Calculations with PBE in GPAW, one candidate at a time, look for a formation energy of -0.2572 eV/atom within 0.0200 eV/atom among 9 crystals that contain iridium.

The candidates with their known mean atomic mass:

| candidate | structure | mean atomic mass (u) |
|---|---|---|
| TiTa2Co8Ir | Cm | 89.5 |
| IrWO4 | Pmmm | 73.3 |
| GaIr2Bi | P-6m2 | 165.8 |
| TiNb3Ir8 | P-4m2 | 155.4 |
| NiPtIr2Si4 | Pm | 93.8 |
| Ni3IrSi2Ge2 | Pm | 71.2 |
| Ni7IrSi4 | P-3m1 | 59.6 |
| CoIrGe2 | P2_1 | 99.1 |
| Ni2Ir2SiGe | P-6m2 | 100.4 |

Among crystals that contain iridium, those with a higher mean atomic mass have mostly had a higher formation energy in earlier results, which guides the search. Candidate 1 is GaIr2Bi, with a formation energy of 0.0036 eV/atom. The value is above the target, so the next candidate has a lower mean atomic mass. This is TiNb3Ir8 (155.4 u), which gives -0.2616 eV/atom. This crystal is the one looked for, and the search ends here.